The strain normal to the plane of Na2LiCuSe2 (P-6m2) is to be brought to −0.863 %, within 0.100 %, by adjusting the biaxial strain in the (0001) plane. Each setting is calculated with PBEsol using the unnamed code. Calculations are available only at the following settings: -1, -0.5, +0.5 and +1 %.

The search begins at −1 %, which gives 1.010 %. The next run uses +0.5 % and gives −0.527 %. This choice follows from the value so far being too high, since a crystal that is stretched in a plane usually gets thinner across it. A linear estimate based on the last two runs gives about +0.83 %. Taking the nearest available setting, +1 %, the result is −1.068 %. Between the adjacent settings +0.5 % and +1 % the result passes through the target of −0.863 %, but neither value is within the tolerance, so no setting is found. Of the two, +1 % comes closest, at −1.068 %. By linear interpolation the target corresponds to approximately +0.81 %.

For reference, the runs described above are tabulated here in the order in which they were performed.

```
strain (%)	normal strain (%)
-1	1.010
0.5	-0.527
1	-1.068
```